Searching over the pressure to reach a target lattice parameter c for MgAu2F12 (P-4m2)

We searched for the pressure at which MgAu2F12 (P-4m2) had a lattice parameter c of 6.265 Å, allowing a deviation of 0.009 Å. All runs used r2SCAN+D3(BJ) in VASP 6.6.1. We could only run calculations at 0, 0.5, 1, 1.5 and 2 GPa, so we limited the search to these settings.

We started at 0 GPa and got 6.413 Å. At this point the value was too high. We knew that pressure usually shortens the lattice parameters, so we chose 1 GPa as the next setting, on the side that this pointed to. It gave 6.299 Å. Using a linear estimate from the last two runs, we expected the target at about 1.30 GPa. The run at 1.5 GPa, the nearest available setting, gave 6.261 Å. This was within the tolerance, so the search stopped here.